## Search for a given formation energy among crystals that contain calcium

The question addressed here is which of 9 crystals that contain calcium has a formation energy of −1.22 eV/atom, within 0.09 eV/atom. The formation energy is calculated for one candidate at a time with PBEsol in VASP 6.6.1. The volumes per atom of the candidates are known from previous calculations and are given below.

\begin{tabular}{lr}
\hline
candidate & volume per atom (Å³) \\
\hline
CaTiO3 (R3m) & 11.5 \\
CaZrPI (R3m) & 24.5 \\
CaMg2PN (P4/mmm) & 16.4 \\
SrCaFe2O4 (P4/mmm) & 12.1 \\
CaHfAu10 (P6/mmm) & 19.5 \\
Na2CaSiO4 (I-42m) & 12.6 \\
CaGeP2 (P3m1) & 25.7 \\
Ca2PBr (P-6m2) & 30.7 \\
SrCaNF (R3m) & 16.8 \\
\hline
\end{tabular}

Among crystals that contain calcium, previous calculations indicate that a larger volume per atom generally accompanies a higher formation energy. The search is directed accordingly.

1. The initial candidate, SrCaNF, gives a value of −2.02 eV/atom.
2. As the result is too low, CaZrPI is chosen next, its volume per atom of 24.5 Å³ being larger. It produces −1.17 eV/atom.

Accordingly, this is the crystal sought, and no further candidates need to be examined.